The electron affinity of CdTe (wurtzite) depends on the thickness of a film with (10-10) faces. Target: 3.457 eV, tolerance 0.030 eV. Each run is an HSE06@PBE calculation in GPAW 26.7.0. All geometries come from a prior relaxation with LDA. The run grid is fixed at 3.9, 7.9, 11.8 and 15.7 Å. Points between these settings cannot be run.

Start at 15.7 Å. Result: 3.666 eV. The first run used a setting at the end of the range. Its result was too high. Only settings on one side remain. The next run uses 11.8 Å. It gives 3.576 eV. The step was too small. Going further, to 3.9 Å, gives 3.132 eV. The results at 3.9 Å and 11.8 Å bracket the target. We run at 7.9 Å. Result: 3.468 eV. This is within the tolerance. The search ends after four runs.